At which biaxial strain in the (0001) plane does the band gap of CdPbSeS (R3m) come to 0.88 eV, to within 0.01 eV? We answer this question with r2SCAN+rVV10 calculations in VASP 6.6.1. The admissible settings for a run are -1.5, 0, +1.5 and +3 %. No other values can be treated.

The calculation at 0 %, our starting point, gives 0.98 eV. The result lies above the target. To learn in which direction to move, we make a second run at +3 % and obtain 1.13 eV. From a linear estimate based on the last two runs, the target should be reached at about −2.0 %. The run at −1.5 %, the nearest possible setting, gives 0.88 eV. This value is close enough to 0.88 eV, and the search is complete after three runs.